Screening point defects in crystals that contain germanium by defect formation energy

Which of 10 point defects in crystals that contain germanium has a defect formation energy of 3.1 eV, within 0.1 eV? You calculate the defect formation energy for one candidate at a time with PBE in GPAW.

For each candidate we already know the maximum shift of a host atom from previous calculations, as the table shows.

```
candidate   crystal structure                                            defect  max. shift of a host atom (Å)
Ge7Sn                    Pmm2               Ge-on-Sn antisite, cell of 32 atoms                            0.1
Si9Ge5                     Cm        Ge vacancy (site 1 of 5), cell of 27 atoms                            1.1
FeGe                   P6/mmm        Ge vacancy (site 2 of 2), cell of 35 atoms                            0.1
Si6GeC5                  P31m  Si-on-C antisite (site 1 of 2), cell of 36 atoms                            0.3
Si3GeSn2                 P3m1               Si-on-Ge antisite, cell of 24 atoms                            0.0
Si4Ge2SnC3                 Cm         C vacancy (site 1 of 3), cell of 29 atoms                            0.7
Si5Ge3                   C2/c        Si vacancy (site 2 of 3), cell of 31 atoms                            0.3
La2SiGe                  Amm2       La vacancy (15-fold site), cell of 31 atoms                            0.2
SiGe                       Cm        Si vacancy (site 3 of 4), cell of 31 atoms                            0.5
NiRuGe4                  R-3m                      Ni vacancy, cell of 23 atoms                            0.1
```

Earlier results for point defects in crystals that contain germanium show that a larger maximum shift of a host atom mostly goes with a higher defect formation energy. We use this to choose the next candidate.

1. The La vacancy in La2SiGe comes first, with a defect formation energy of 2.7 eV.
2. The result lies below the target. You move to a larger maximum shift of a host atom and pick the Si vacancy in Si5Ge3 (0.3 Å), which yields 3.0 eV.

That matches the target of 3.1 eV, and the search ends after two runs.